At which biaxial strain in the (0001) plane does the band gap of C (P6_3/mmc) reach 3.41 eV, within 0.01 eV? We answer this with PBE calculations in VASP 6.6.1. Runs can be performed at -0.8, 0, +0.8 and +1.6 %, but not at any intermediate setting.

A first run at 0 % gives 3.35 eV. The result falls short of the target, and with one point the direction is unclear. At -0.8 % we obtain 3.27 eV. The last two runs suggest, on a straight line, a setting of about +0.60 %. We use +0.8 % and get 3.41 eV. This lies within the tolerance, which completes the search.